**Search among crystals of two elements for a wanted minimum direct gap**

The aim is to identify, among 10 crystals of two elements, one with a minimum direct gap of 1.9 eV (within 0.2 eV), calculating candidates one after another with MS2 in GPAW 26.7.0. Before these calculations, the structures had been relaxed with rev-vdW-DF2.

Already available for all candidates is the mean atomic mass, as listed here.

\begin{tabular}{lrr}
\hline
candidate & structure & mean atomic mass (u) \\
\hline
SiC & zinc blende & 20.05 \\
BN & P-6m2 & 12.41 \\
BN & wurtzite & 12.41 \\
SnSe & Pnma & 98.84 \\
PbO & P4/nmm & 111.60 \\
GaN & P6\_3/mmc & 41.87 \\
BN & rock salt & 12.41 \\
WO2 & R3m & 71.95 \\
Sn5O6 & P2\_1/c & 62.69 \\
GeSe & Pnma & 75.80 \\
\hline
\end{tabular}

In earlier results for crystals of two elements, a higher mean atomic mass usually came with a smaller minimum direct gap. Candidates were selected with this in mind.

For SiC, the first candidate, the result is 4.9 eV.

Too high. A crystal with a higher mean atomic mass is chosen, Sn5O6 (62.69 u), and gives 1.8 eV.

Hence this crystal is the one being looked for, and no further candidates need to be examined.